Question: which of these 9 crystals that contain hafnium reaches a band gap of 3.65 eV, within 0.10 eV? I answer it by calculating candidates one by one with PBEsol in SIESTA 5.4.2. Earlier calculations give the formation energy of each candidate, as listed below.

```json
[
  {"candidate": "Sr2ZrHfO6", "structure": "Pmna", "formation energy (eV/atom)": -3.56},
  {"candidate": "HfTi2Ni3Sn3", "structure": "Imm2", "formation energy (eV/atom)": -0.58},
  {"candidate": "HfSi", "structure": "Pnma", "formation energy (eV/atom)": -0.92},
  {"candidate": "Ba2CaHf3O9", "structure": "Amm2", "formation energy (eV/atom)": -3.62},
  {"candidate": "HfTiNb2Si4", "structure": "Pm", "formation energy (eV/atom)": -0.77},
  {"candidate": "Hf4Al3", "structure": "P6/mmm", "formation energy (eV/atom)": -0.40},
  {"candidate": "NaScHf2O6", "structure": "I-42m", "formation energy (eV/atom)": -3.28},
  {"candidate": "Zr2HfSiS8", "structure": "Pmm2", "formation energy (eV/atom)": -1.06},
  {"candidate": "Ba2ZrHfO6", "structure": "Fm-3m", "formation energy (eV/atom)": -3.55}
]
```

Among crystals that contain hafnium, a higher formation energy has mostly gone with a smaller band gap in earlier results, and this guides my choice.

The first candidate is Zr2HfSiS8. Its band gap is 0.00 eV. Since that falls short, I pick Ba2CaHf3O9, with the lower formation energy of −3.62 eV/atom. Its result is 3.58 eV. With this I have found the crystal for the target of 3.65 eV after two runs.